The question here is which uniaxial strain along z gives ZnO (wurtzite) a volume per atom of 11.18 Å³, to within 0.02 Å³. Calculations with LDA, run in the unnamed code, are used to answer it. Within this protocol, a run can be made at each of -3, -2.4, -1.8, -1.2, -0.6 and 0 %, and at no setting outside this list.

At 0 %, the starting point, the calculation gives 11.33 Å³.

The value so far is too high. Since stretching a crystal usually gives it more volume, the next run moves to -0.6 %, which gives 11.26 Å³.

The last two runs, joined by a straight line, point to roughly -1.29 %. The closest setting that can be used is -1.2 %, and it yields 11.19 Å³.

With this the target of 11.18 Å³ is met within the tolerance, and the search is complete.